## Target mean nearest-neighbour distance of Ge3N4 (P6_3/m): scan in biaxial strain in the (0001) plane

At which biaxial strain in the (0001) plane does Ge3N4 (P6_3/m) reach a mean nearest-neighbour distance of 1.8668 Å, within 0.0010 Å? This is determined by calculations with PBE in the unnamed code. Calculations are available only at 0, +1, +2 and +3 %.

The search starts at 0 %, which gives 1.8538 Å. Value so far: too low. Physically, stretching a crystal usually moves its atoms apart. The search therefore moves to +1 %, with the result 1.8614 Å. Fitting a straight line to the last two results puts the target near +1.7 %. The run at +2 %, the closest available setting, gives 1.8673 Å. This is within the tolerance, and the search ends.